In this example we have 12 films that contain zinc and want to find one whose surface energy is 0.68 J/m², within 0.04 J/m². The surface energy is calculated for one candidate at a time, using PET-MAD-S 1.6+D3(BJ) in UPET.

Before we start, it helps to look at what earlier calculations tell us. The following table gives the mean nearest-neighbour distance for each candidate.

| candidate | crystal structure | film | mean nearest-neighbour distance (Å) |
|---|---|---|---|
| ZnHgTeSe(11-20) | R3m | 4.4 Å | 2.5093 |
| ZnCd2Te3(010) | Imm2 | 20.2 Å | 2.6892 |
| ZnSiN2(11-20) | R3m | 4.6 Å | 1.7336 |
| BaZnPF(100) | P4/nmm | 4.2 Å | 2.4275 |
| CdZnS2(11-20) | R3m | 5.9 Å | 2.3267 |
| KZnP(11-20) | P6_3/mmc | 6.1 Å | 2.5472 |
| Na4ZnCdS4(001) | I222 | 10.9 Å | 2.5457 |
| ZnBe3Cd2Te3Se3(10-10) | P31m | 12.2 Å | 2.3376 |
| MgZn4SeS4(11-20) | R3m | 3.9 Å | 2.2744 |
| Sr4MgZnN4(100) | Cmmm | 5.4 Å | 2.1521 |
| Li3Zn2SbO6(010) | C2/m | 13.4 Å | 2.0079 |
| ZnCd2SeS2(11-20) | P3m1 | 8.3 Å | 2.4001 |

We can let earlier results guide the search. Among films that contain zinc, those with a larger mean nearest-neighbour distance have mostly shown a lower surface energy.

Our first choice is MgZn4SeS4(11-20). Its surface energy turns out to be 0.54 J/m². That falls short of the target, so we move to a smaller mean nearest-neighbour distance and calculate Sr4MgZnN4(100) (2.1521 Å). The result is 0.66 J/m². This crystal therefore meets the target of 0.68 J/m² within the tolerance, and the search stops after two runs.